### Selection from crystals that contain arsenic by minimum direct gap

Using GPAW with HSE06@PBE, the minimum direct gap was computed candidate by candidate to find which of 15 crystals that contain arsenic comes to 0.878 eV within 0.100 eV. All crystal structures were relaxed beforehand with PBEsol.

Below, the candidates are listed together with their mean atomic mass, which is known beforehand.

```json
[
  {"candidate": "Al4GaAs5", "structure": "Cm", "mean atomic mass (u)": 55},
  {"candidate": "B3BiSbAs", "structure": "P3m1", "mean atomic mass (u)": 73},
  {"candidate": "Al2Ga3AsP4", "structure": "Cm", "mean atomic mass (u)": 46},
  {"candidate": "LaZnAgAs2", "structure": "P3m1", "mean atomic mass (u)": 92},
  {"candidate": "InAsO4", "structure": "I4_1/a", "mean atomic mass (u)": 42},
  {"candidate": "Ga3In2As3P2", "structure": "Cm", "mean atomic mass (u)": 73},
  {"candidate": "Al3In2Sb2As3", "structure": "Cm", "mean atomic mass (u)": 78},
  {"candidate": "LiBeAs", "structure": "P4/nmm", "mean atomic mass (u)": 30},
  {"candidate": "PbAs2O6", "structure": "P-31m", "mean atomic mass (u)": 50},
  {"candidate": "Al2InAs2P", "structure": "Cm", "mean atomic mass (u)": 58},
  {"candidate": "Ga3SbAs2", "structure": "C2", "mean atomic mass (u)": 80},
  {"candidate": "NbAsO4", "structure": "Pna2_1", "mean atomic mass (u)": 39},
  {"candidate": "AlGa4As5", "structure": "Imm2", "mean atomic mass (u)": 68},
  {"candidate": "Al3InAs4", "structure": "Amm2", "mean atomic mass (u)": 62},
  {"candidate": "Ga4SbAs2P", "structure": "P-42m", "mean atomic mass (u)": 73}
]
```

The choice of candidates was guided by earlier results for crystals that contain arsenic, in which those with a higher mean atomic mass mostly show a smaller minimum direct gap.

The search opens with Al2InAs2P, whose minimum direct gap comes out at 1.992 eV.

Too high. A crystal with a higher mean atomic mass is chosen, B3BiSbAs (73 u), and gives 1.124 eV.

The linear estimate based on the last two results is a mean atomic mass of about 77 u. Of the candidates not yet calculated, Al3In2Sb2As3 (78 u) lies nearest and yields 1.292 eV.

Against the expectation from the mean atomic mass, Al3In2Sb2As3 moves the result away from the target, showing that other factors matter as well. As the value is above the target, Ga3SbAs2 is chosen next for its higher mean atomic mass of 80 u, and it gives 0.907 eV.

This matches 0.878 eV within the tolerance, and the search ends with this crystal.